Among 12 crystals of three elements, which one has a density of states near the Fermi level close to 0.71 states/eV per atom? We accept anything within 0.02 states/eV per atom. Each run is a PBE calculation in Quantum ESPRESSO. Before these calculations, the crystal structures had been relaxed. The method for that was rev-vdW-DF2. Before any run, we have the mean atomic mass of each candidate. It is listed below.

```
candidate  structure  mean atomic mass (u)
CdSnTe2        P-6m2                121.58
BeSiP2         P-6m2                 24.76
GaAuH4          Cmmm                 45.12
TiReSe4        P-6m2                 91.66
TiReS4         P-6m2                 60.39
NiSbS3          C2/m                 55.33
MnPTe3           R-3                 93.74
Ge2SeS3         P3m1                 53.40
Si3GeC6          R3m                 22.90
B3Sb2N5         Fmm2                 34.60
BeSiAs2        P-6m2                 46.74
BeSiN2         P-6m2                 16.28
```

Here is a rule of thumb for crystals of three elements. When the mean atomic mass is higher, the density of states near the Fermi level is mostly higher, too. Earlier results support this, and we use it to choose.

The search begins with Si3GeC6. Its density of states near the Fermi level is 0.17 states/eV per atom. That is too low. So we want a crystal whose mean atomic mass is higher. We take TiReSe4, with a mean atomic mass of 91.66 u. It gives 0.71 states/eV per atom. That is close enough to the target. This crystal is the one, and it took two runs to find.